Matching a set bulk modulus within crystals of four elements

Candidates: 13 crystals of four elements. Target: a bulk modulus of 42.7 GPa, within 5.0 GPa. Method SevenNet-l3i5+D3(BJ), code SevenNet 0.13.0, one candidate per run.

From earlier calculations, the mean nearest-neighbour distance values are as follows.

```json
[
  {"candidate": "MgHgTeSe", "structure": "R3m", "mean nearest-neighbour distance (Å)": 2.6585},
  {"candidate": "ZrHfSn2O8", "structure": "C222", "mean nearest-neighbour distance (Å)": 2.0626},
  {"candidate": "Y2HfTiO7", "structure": "Imma", "mean nearest-neighbour distance (Å)": 2.0561},
  {"candidate": "Zn2Cd5HgSe8", "structure": "P3m1", "mean nearest-neighbour distance (Å)": 2.5901},
  {"candidate": "W3MoTe2Se6", "structure": "Pm", "mean nearest-neighbour distance (Å)": 2.5684},
  {"candidate": "GdY3Sc4O12", "structure": "Pm", "mean nearest-neighbour distance (Å)": 2.1224},
  {"candidate": "Si4GeSnN8", "structure": "Pm", "mean nearest-neighbour distance (Å)": 1.7639},
  {"candidate": "LuScNi2Sb2", "structure": "R3m", "mean nearest-neighbour distance (Å)": 2.6256},
  {"candidate": "MgScGaO4", "structure": "R3m", "mean nearest-neighbour distance (Å)": 1.9763},
  {"candidate": "Na2Sr2CS", "structure": "P-6", "mean nearest-neighbour distance (Å)": 2.7747},
  {"candidate": "Ca8BiAs3O2", "structure": "Amm2", "mean nearest-neighbour distance (Å)": 2.5913},
  {"candidate": "Mg4Al6SO12", "structure": "I-43m", "mean nearest-neighbour distance (Å)": 1.8374},
  {"candidate": "Y4Hf3TiO14", "structure": "R-3m", "mean nearest-neighbour distance (Å)": 2.0845}
]
```

The choice follows a trend seen in earlier results for crystals of four elements: where the mean nearest-neighbour distance is larger, the bulk modulus is mostly lower.

Starting with W3MoTe2Se6 gives a bulk modulus of 51.1 GPa. Too high. The next choice is LuScNi2Sb2, whose mean nearest-neighbour distance is larger at 2.6256 Å. It yields 121.2 GPa. LuScNi2Sb2 does not follow the rule of thumb: its result moved away from the target. Other factors besides mean nearest-neighbour distance play a part. Since the value is above the target, a candidate with a larger mean nearest-neighbour distance follows: Na2Sr2CS, at 2.7747 Å. Result: 46.0 GPa. The target value 42.7 GPa is met by this crystal, and the search stops.